For KCl (rock salt), the question is at which share of Cl replaced by H the longitudinal speed of sound reaches 4.395 km/s, within 0.020 km/s. Calculations with PBEsol in VASP answer it one run at a time. The calculations can only be carried out at a fixed set of settings, namely 0, 25, 50, 75 and 100 %.

The first run, at 100 %, gives 4.427 km/s. The first run already used a setting at one end of the available range, and its result came out too high. That leaves only settings on one side to try, so the next run uses 50 %. It gives 4.239 km/s. With the target caught between 50 % and 100 %, a run at 75 % comes next. The result is 4.384 km/s. With this, the target of 4.395 km/s is met within the tolerance, and no further runs are needed. An interpolation between the runs suggests that the value would be exactly 4.395 km/s at about 81.4 %.

Here are the same runs again, set out in a table in the sequence in which they were done.

<table>
<tr><th>share replaced (%)</th><th>longitudinal speed of sound (km/s)</th></tr>
<tr><td>100</td><td>4.427</td></tr>
<tr><td>50</td><td>4.239</td></tr>
<tr><td>75</td><td>4.384</td></tr>
</table>